The work function of films with (100) faces and the selection of a candidate

Among 8 films with (100) faces, the aim is to find one with a work function of 4.65 eV, within 0.03 eV, calculating one candidate at a time with PBEsol in Quantum ESPRESSO.

Earlier calculations give the mean nearest-neighbour distance of each candidate, as listed below.

| candidate | crystal structure | film | mean nearest-neighbour distance (Å) |
|---|---|---|---|
| RhRu(100) | C2 | 5.7 Å | 2.5457 |
| VPt3(100) | I4/mmm | 3.8 Å | 2.5156 |
| Ti2Pd(100) | I4/mmm | 7.7 Å | 2.6655 |
| TiVO4(100) | Pmn2_1 | 5.6 Å | 1.7676 |
| CoNiSi4(100) | C2/m | 18.5 Å | 2.2823 |
| TiTaRu2(100) | Pmma | 6.6 Å | 2.6089 |
| RhTe2(100) | Pnnm | 13.5 Å | 2.5840 |
| TiRuO4(100) | P-42_1m | 7.0 Å | 1.8631 |

For films with (100) faces, earlier results indicate that a larger mean nearest-neighbour distance usually comes with a smaller work function. The search uses this as a guide.

Starting with Ti2Pd(100), the calculation gives 3.76 eV. With the value too low, CoNiSi4(100) follows, having a smaller mean nearest-neighbour distance of 2.2823 Å. It gives 4.95 eV. Next comes RhRu(100), chosen for its larger mean nearest-neighbour distance of 2.5457 Å because the last result was too high, and it yields 4.86 eV. To bring the value down, the next candidate is TiTaRu2(100), whose mean nearest-neighbour distance is larger at 2.6089 Å. The result is 4.69 eV. Taken together, the four runs narrow the expected mean nearest-neighbour distance of the wanted crystal to the range between 2.6089 Å and 2.6655 Å, with 4.65 eV as the aim. None of the candidates not yet tried lies in that range, so the search stops here. The closest value obtained was 4.69 eV, for TiTaRu2(100).